Strain along [1-100] under uniaxial stress required for a given transverse strain of La2O3 (P-3m1)

This search looks for the strain along [1-100] under uniaxial stress that gives La2O3 (P-3m1) a transverse strain of -0.61 %, allowing 0.06 %. All runs are done in the unnamed code with HSE06. Only the settings -1.5, -0.75, +0.75 and +1.5 % are accessible to the calculations.

The first run, at -0.75 %, gives 0.33 %. With the result too high, the search turns to the side indicated by physics: a crystal that is stretched in one direction usually shrinks across it. Accordingly, +1.5 % is run next and returns -0.61 %. This meets the target of -0.61 % within the tolerance, and the search is complete after two runs.